**Searching sheets that contain tellurium for a chosen effective electron mass**

The goal here is to find, among 11 sheets that contain tellurium, a crystal with an effective electron mass of 0.77 mₑ, within 0.03 mₑ. Each candidate is calculated separately with LDA in CP2K.

Earlier calculations give the band gap for every candidate, as shown in the following table.

| candidate | form | band gap (eV) |
|---|---|---|
| SnBi2Te4 | single layer | 0.728 |
| Sc2TeSeS | single layer | 0.886 |
| Sc2SnTe4 | single layer | 0.418 |
| MoTe2 | 4 layers | 0.748 |
| Mo4Te4Se3S | single layer | 1.297 |
| Sc2Te3 | single layer | 0.355 |
| Sn2BiSb3Te8 | 2 layers | 0.350 |
| Bi2Sb2Te5S | 2 layers | 0.398 |
| BiPTe2Se | single layer | 0.645 |
| BiSbTe2Se | 2 layers | 0.420 |
| Mo2Te2SeS | single layer | 1.181 |

For sheets that contain tellurium, a larger band gap has mostly gone together with a larger effective electron mass in earlier results, and this helps us decide which candidate to try.

For SnBi2Te4, the first candidate, the calculated effective electron mass is 0.10 mₑ. Since the result is below the target, we look for a larger band gap. Mo4Te4Se3S, at 1.297 eV, gives 1.22 mₑ. Drawing a straight line through the previous two points, the target should be near a band gap of 1.068 eV. The nearest remaining candidate is Mo2Te2SeS, at 1.181 eV, which gives 0.76 mₑ. With a result this close to 0.77 mₑ, this crystal is the answer, found after three runs.